The question is which of 9 crystals that contain chromium has a formation energy of −0.7128 eV/atom, within 0.0800 eV/atom. The formation energy is calculated for one candidate at a time with PBE in Quantum ESPRESSO. The following table lists each candidate with its mean atomic mass.

| candidate | structure | mean atomic mass (u) |
|---|---|---|
| Cr2CoPb | Heusler | 93 |
| YCr2BiO6 | R3 | 50 |
| TaCrCN | Pmm2 | 65 |
| MgCrO3 | cubic perovskite | 25 |
| CrFeTe2 | Imm2 | 91 |
| CrBiO3 | P4mm | 62 |
| ScCrO3 | R3c | 29 |
| NbCr2MoN2 | P4mm | 53 |
| Cr2Br5 | C2/c | 72 |

This search draws on earlier results for crystals that contain chromium. In those, the formation energy was mostly higher when the mean atomic mass was higher. The next candidate is chosen accordingly.

1. The search starts with CrBiO3. The result is −1.4832 eV/atom.
2. The result falls short. Next comes Cr2Br5, with a higher mean atomic mass of 72 u. The calculation gives −0.6907 eV/atom.

This crystal meets the target of −0.7128 eV/atom. The search ends here.